Runs with PET-OMAD-S in UPET 0.3.1 are used to find the pressure at which WTeSe3O3 (Cmm2) reaches a lattice parameter b of 9.4061 Å. A deviation of up to 0.0300 Å is accepted. Calculations are available only at 0, 1, 2 and 3 GPa.

Run 1 is at 1 GPa and gives 9.5261 Å. A result that is too high calls for a change of setting. The change is chosen because pressure usually shortens the lattice parameters. 3 GPa is taken next. It yields 9.1537 Å.

The last two runs define a straight line. It meets the target at about 1.6 GPa. The next run is at 2 GPa, the nearest available setting, and gives 9.4128 Å. The result matches the target of 9.4061 Å within the tolerance. No further run is needed.